### A crystal with the wanted ionisation energy among films with (11-20) faces

Here is the search for an ionisation energy of 5.978 eV, within 0.080 eV, among 12 films with (11-20) faces. Each candidate was calculated in turn with HSE06 in VASP. Before these calculations, I relaxed the structures with PBEsol.

The table below collects the band gap of the candidates from earlier calculations.

```
candidate          crystal structure                   film  band gap (eV)
MgZnSe2(11-20)                  P3m1                  4.1 Å           3.91
MgS2(11-20)                     R-3m                  3.9 Å           2.85
CdHgS2(11-20)                      –  8 Å, S at the surface           2.32
TiSiC2(11-20)                    R3m                  4.8 Å           0.85
Na6BiSb(11-20)                 P-6m2                  5.4 Å           0.80
Pb2SeS(11-20)                   R-3m                  4.2 Å           2.28
In2AsP(11-20)                    R3m                 10.6 Å           1.52
Ge3TeSeS(11-20)                 P3m1                  9.9 Å           0.93
GeSnTeS(11-20)                   R3m                  8.3 Å           1.09
CdHgSeS(11-20)                   R3m                  6.4 Å           2.06
GaAlAs2(11-20)                  P3m1                  4.0 Å           2.63
Al4GaSb2P3(11-20)                R3m                  8.1 Å           1.46
```

Among films with (11-20) faces, a larger band gap has mostly gone with a higher ionisation energy in earlier results. That steered which candidate I picked next.

GeSnTeS(11-20) came first and gave 4.950 eV.

Since the result was too low, I moved to a crystal with a larger band gap, CdHgSeS(11-20) (2.06 eV), and got 6.092 eV.

To bring the value down, I chose In2AsP(11-20), with a smaller band gap of 1.52 eV, and it gave 5.383 eV.

Unfortunately, the search ended without finding it. What the results and the search rule point to is a band gap between 1.52 eV and 2.06 eV, and there is no untested candidate left in that range. The closest value was that of CdHgSeS(11-20), at 6.092 eV.